Which pressure gives SrLi2SnS4 (I-42m) the density we want?

The task is to find the pressure at which SrLi2SnS4 (I-42m) has a density of 3.209 g/cm³, within 0.010 g/cm³. I use optB88-vdW in CP2K for the calculations. Runs are available at 0, 1, 2 and 3 GPa and at no other setting.

I start at 3 GPa and get 3.429 g/cm³. The value so far is too high. Since pressure raises the density, I know which side to search on, and I try 1 GPa next. It gives 3.290 g/cm³. I fit a straight line to the last two runs and read off about -0.2 GPa. The run at 0 GPa, the nearest available setting, gives 3.212 g/cm³. That is within the tolerance, which ends the search.

For reference, I collect every run from the steps above in the following table, in the order in which they were made.

| pressure (GPa) | density (g/cm³) |
|---|---|
| 3 | 3.429 |
| 1 | 3.290 |
| 0 | 3.212 |